The task is to find which of 8 sheets that contain selenium has a band gap of 0.5 eV, within 0.1 eV. We shall calculate the band gap with optB88-vdW in VASP, taking one candidate after another. Before we begin, it helps to look at the mean nearest-neighbour distance of each candidate, known from earlier calculations.

| candidate | form | mean nearest-neighbour distance (Å) |
|---|---|---|
| TaBiSe4 | single layer | 2.64 |
| Sb2Te2Se | single layer | 2.98 |
| WTeSe | parallel, Te over Se | 2.63 |
| SiSeS | 2 layers | 2.40 |
| Sc2Te2Se | single layer | 2.80 |
| Bi2Te2Se | single layer | 3.05 |
| SnSe2 | 3 layers | 2.75 |
| HfSeS | single layer | 2.60 |

A helpful pattern from earlier results on sheets that contain selenium is that a larger mean nearest-neighbour distance usually comes with a larger band gap. We follow it when choosing.

1. The first candidate is Sc2Te2Se. Its band gap comes out as 0.7 eV.
2. We are above the target, so we go to WTeSe, whose mean nearest-neighbour distance is smaller at 2.63 Å. This gives 0.7 eV.
3. Too high. Following the rule of thumb, we move to a smaller mean nearest-neighbour distance and try SiSeS (2.40 Å), which gives 0.5 eV.

That falls within the tolerance, so the search among the crystals is complete.